Among 8 crystals that contain indium, I want one whose formation energy is -0.44 eV/atom, within 0.09 eV/atom. I run r2SCAN in GPAW, one candidate after another.

The mean atomic mass is known in advance for all candidates:

| candidate | structure | mean atomic mass (u) |
|---|---|---|
| In2BiSe4 | P4/nnc | 107.8 |
| YScIn2N4 | I-4m2 | 52.4 |
| ScIn3O6 | Pc | 48.5 |
| Sc2AlIn3N6 | C2/m | 45.4 |
| AlIn5N6 | P2/m | 57.1 |
| AlIn3 | Cu3Au type | 92.9 |
| In2CdSiO6 | P-6m2 | 46.6 |
| AlInO3 | R-3 | 38.0 |

For crystals that contain indium, I know from earlier results that the formation energy is mostly higher when the mean atomic mass is higher. I pick candidates accordingly.

The first calculation, for AlIn3, gives 0.14 eV/atom. That is above the target. Next is YScIn2N4, with a lower mean atomic mass of 52.4 u. Result: -0.96 eV/atom. Below target. The next choice is AlIn5N6, with a higher mean atomic mass of 57.1 u, giving -0.08 eV/atom. I found no match. From the results so far and the rule behind the search, the crystal I want should have a mean atomic mass between 52.4 u and 57.1 u, but none of the untried candidates falls in that range. The closest was AlIn5N6, at -0.08 eV/atom.